The question for MgZnO2 (R3m) is at which strain along [11-20] under uniaxial stress its band gap reaches 3.845 eV, within 0.006 eV. We answer it with GLLB-SC calculations in GPAW. These calculations start from structures relaxed with PBEsol, not with the method used for the properties themselves. Runs exist for 0, +0.75, +1.5 and +2.25 % and for no other settings, so the question has to be answered on this grid.

The first run, at 0 %, gives 3.864 eV. Since the first run, made at the end of the range, gave a value that was too high, every setting that could lower it lies on the same side. We take +1.5 % next and find 3.805 eV. Drawing a straight line through the last two results, we expect the target near +0.48 %. We run the closest available setting, +0.75 %, and obtain 3.833 eV. No setting meets the tolerance. The target of 3.845 eV falls between the results for the neighbouring settings 0 % and +0.75 %, and there is no setting between these two to try. Of the two, +0.75 % comes closer, giving 3.833 eV. Interpolating linearly, we would expect the target near +0.46 %.